**Strain along [001] under uniaxial stress required for a target volume per atom in Ni3Pd (Cmmm)**

At which strain along [001] under uniaxial stress does the volume per atom of Ni3Pd (Cmmm) reach 12.13 Å³, within 0.01 Å³? This is answered with MACE-MPA-0 calculations in MACE 0.3.16. Runs are available only at -1, -0.5, 0, +0.5 and +1 %.

The search begins at 0 %, with a result of 12.18 Å³. The result so far is too high, and stretching a crystal usually gives it more volume. This points to −0.5 %, which gives 12.16 Å³. From a straight line through the two latest results, the target is expected near −1.25 %. At −1 %, the nearest setting available, the result is 12.13 Å³. This is within tolerance. The search ends.